Selecting among point defects in crystals that contain aluminium by defect formation energy

The search covers 11 point defects in crystals that contain aluminium for a defect formation energy of 3.0 eV ± 0.2 eV. Each candidate is calculated separately with PBE in VASP 6.6.1. For each candidate, the maximum shift of a host atom is available from earlier calculations. The values are as follows.

```
candidate	crystal structure	defect	max. shift of a host atom (Å)
GaAlP2	R3m	Ga-on-P antisite (next to 1 Al and 3 Ga), cell of 28 atoms	0.1
ScAlN2	P3m1	N vacancy (site 7 of 8), cell of 47 atoms	0.1
Nb2AlC	P6_3/mmc	C interstitial, −0.75% biaxial strain in the (0001) plane, cell of 33 atoms	0.2
AlGa3In2N6	P3m1	Al-on-In antisite (site 1 of 2), cell of 36 atoms	0.2
Y3Sc2AlN6	P3m1	Sc-on-Y antisite (site 2 of 3), cell of 36 atoms	0.1
AlGa4In3As8	Pm	Al-on-Ga antisite (site 4 of 4), cell of 32 atoms	0.0
LuAlO3	Cm	Lu vacancy (7-fold site), cell of 29 atoms	0.3
Al3In	I4/mmm	In-on-Al antisite (site 1 of 2), cell of 36 atoms	0.2
AlGaS3	C2/m	S-on-Al antisite, cell of 30 atoms	0.3
Zn3AlGaO6	R3m	O vacancy (site 6 of 6), cell of 32 atoms	0.6
GaAlSb2	R3m	Ga-on-Al antisite, cell of 28 atoms	0.0
```

The choice is guided by earlier results for point defects in crystals that contain aluminium: where the maximum shift of a host atom is larger, the defect formation energy is mostly higher as well.

The first candidate is the Lu vacancy in LuAlO3, with a defect formation energy of 11.7 eV. The result is above target. Next is the Al-on-Ga antisite in AlGa4In3As8, with a smaller maximum shift of a host atom of 0.0 Å, giving −0.3 eV. The value is too low. The Ga-on-P antisite in GaAlP2, whose maximum shift of a host atom is larger at 0.1 Å, gives 3.0 eV. This is close enough to 3.0 eV. The crystal sought has been found after three runs.